Which of the 11 crystals that contain gallium has a formation energy of −0.15 eV/atom, within 0.01 eV/atom? We calculate the formation energy of one candidate after another with PET-OMAD-S in UPET 0.3.1.

From earlier calculations, the volume per atom of each candidate is already known, and the values are listed below.

\begin{tabular}{lrr}
\hline
candidate & structure & volume per atom (Å³) \\
\hline
AlGa2SbP2 & I-4m2 & 22.751 \\
AlGa4Sb4As & Cm & 27.390 \\
Ga5InAs3P3 & Cm & 22.246 \\
Ti3V3GaGe & R3 & 14.252 \\
Al2GaIn2Sb5 & Cm & 31.046 \\
ScGa2B3N6 & P3m1 & 8.934 \\
Ga5Sb4As & P4/mmm & 21.792 \\
Al4GaIn5Sb10 & Pm & 31.709 \\
GaB3P4 & P-43m & 13.475 \\
Ga5BP2N4 & P3m1 & 12.701 \\
AlGa2SbN4 & P3m1 & 12.541 \\
\hline
\end{tabular}

Earlier results for crystals that contain gallium show that those with a larger volume per atom mostly have a higher formation energy, and we use this to guide the choice of the next candidate. We start with AlGa2SbN4 and obtain a formation energy of −0.42 eV/atom. The result is too low, so we pick AlGa2SbP2, which has a larger volume per atom of 22.751 Å³. Its calculation gives −0.31 eV/atom. As this falls short, the next choice is AlGa4Sb4As, whose volume per atom of 27.390 Å³ is larger, and its result is −0.15 eV/atom. This crystal satisfies the target of −0.15 eV/atom, which ends the search.